The aim is to find the biaxial strain in its plane at which MoSeS (single layer) attains a mean nearest-neighbour distance of 2.4708 Å (tolerance 0.0007 Å). Calculations with CHGNet 0.3.0 in the chgnet package are used to answer this. Results can be obtained at 0, +0.5, +1 and +2 %. Intermediate or additional settings are not available.

The run at 0 % returns 2.4628 Å. At this stage the result is too low. It is known that stretching a crystal usually moves its atoms apart. The search therefore moves to +1 %, where the value is 2.4705 Å. This meets the target within the tolerance. The search concludes after two runs.